# Target ionisation energy in films that contain nitrogen

Which of 13 films that contain nitrogen has an ionisation energy of 5.4 eV, within 0.1 eV? The ionisation energy is calculated with PW91 in VASP, one candidate at a time. The structures had been relaxed with PBEsol before these calculations. Earlier calculations already provide the band gap for each candidate. These values are:

\begin{tabular}{lrrr}
\hline
candidate & crystal structure & film & band gap (eV) \\
\hline
SiGeN2O(100) & P2\_1 & 9.6 Å & 2.901 \\
Ge2SiN4(010) & P2\_1/m & 7.6 Å & 0.970 \\
Sc2AlN3(100) & Cmc2\_1 & 5.3 Å & 0.816 \\
Si3N4(0001) & P6\_3/m & 7.3 Å & 1.916 \\
Ba9Sc2GaN9(0001) & – & 8 Å, Sc at the surface & 0.391 \\
ScAlN2(010) & C2/m & 7.6 Å & 0.696 \\
Ba9GaIn2N9(0001) & – & 8 Å, In at the surface & 0.665 \\
AlB2N3(100) & I-4m2 & 8.1 Å & 1.433 \\
Al5B2N7(110) & – & 11 Å, B at the surface & 1.301 \\
Ba3GaN3(0001) & – & 8 Å, Ga at the surface & 0.635 \\
AlN(110) & – & 11 Å, Al at the surface & 2.597 \\
Ba9Al2GaN9(0001) & – & 8 Å, Al at the surface & 0.669 \\
Al5Ga2N7(110) & – & 11 Å, Ga at the surface & 2.447 \\
\hline
\end{tabular}

Within films that contain nitrogen, earlier results link a larger band gap to a higher ionisation energy in most cases. Candidates are chosen with this in mind. The first candidate is Ba3GaN3(0001), with an ionisation energy of 2.9 eV. Too low. Next is Al5Ga2N7(110), whose band gap is larger at 2.447 eV. Result: 6.0 eV. A linear estimate from the last two results points to a band gap near 2.096 eV. The closest remaining candidate is Si3N4(0001), at 1.916 eV, with 5.8 eV. The last two results, on a straight line, place the target near a band gap of 0.854 eV. We take Sc2AlN3(100), the closest of the rest at 0.816 eV, and obtain 2.9 eV. The result falls short of the target. Moving to a larger band gap, we take AlB2N3(100) (1.433 eV), which gives 5.4 eV. The search therefore ends: this is the crystal sought.